The aim was to find which of 11 crystals that contain samarium had a mean nearest-neighbour distance of 2.57 Å, within 0.03 Å. The mean nearest-neighbour distance was calculated for one candidate at a time with PBEsol in VASP 6.6.1.

For all candidates the mean atomic mass was known in advance:

| candidate | mean atomic mass (u) |
|---|---|
| SmTi2AlN (P4/mmm) | 57.42 |
| SmFeNiSn2 (I-4m2) | 100.46 |
| CeSm (P4/mmm) | 145.24 |
| SmCrGe3 (P6_3/mmc) | 84.05 |
| Sm2VZnO6 (P4/mmm) | 51.30 |
| SmS (rock salt) | 91.21 |
| Sm2CuS4 (I4/mmm) | 70.36 |
| Sm2TeO2 (I4/mmm) | 92.06 |
| SmAgO3 (cubic perovskite) | 61.25 |
| Sm2CuO4 (I4/mmm) | 61.18 |
| SmAl3Co2 (P6/mmm) | 58.20 |

For crystals that contain samarium, a higher mean atomic mass had mostly gone with a larger mean nearest-neighbour distance in earlier results, and this was used to decide which candidate to try. SmTi2AlN came first and gave a mean nearest-neighbour distance of 2.31 Å. Since the value fell short of the target, SmCrGe3, with its higher mean atomic mass of 84.05 u, was taken next, giving 2.57 Å. This one fell within the tolerance and was taken as the result of the search for 2.57 Å.